I used RPBE in SIESTA to find which of 10 crystals of two elements reaches an elastic constant C13 of 70.6 GPa. The tolerance was 3.0 GPa, and each run covered one candidate. I looked up the volume per atom for each candidate in earlier calculations. The table below lists them.

```
candidate  structure  volume per atom (Å³)
CoAg         WC type                  15.3
MgSi3          P-6m2                  16.9
Al2Co      CdI2 type                  13.2
CdTe        wurtzite                  37.3
MgTe        wurtzite                  35.9
In2O3           R-3c                  13.9
RhW           P4/mmm                  15.1
MgPb3          P-6m2                  31.6
AlSb        wurtzite                  30.9
Al2Re      CdI2 type                  14.8
```

Earlier results tell us something about crystals of two elements. When the volume per atom is larger, the elastic constant C13 is mostly lower. I relied on that. I started with CdTe, which gives 22.6 GPa. Too low, so I picked AlSb, whose volume per atom is smaller at 30.9 Å³. Its result is 21.0 GPa. AlSb took the result further from the target. That shows the volume per atom is only a rough guide. Since the result is too low, we turn to a smaller volume per atom and take MgSi3 (16.9 Å³). It gives 69.8 GPa. That settles it, after three runs in total.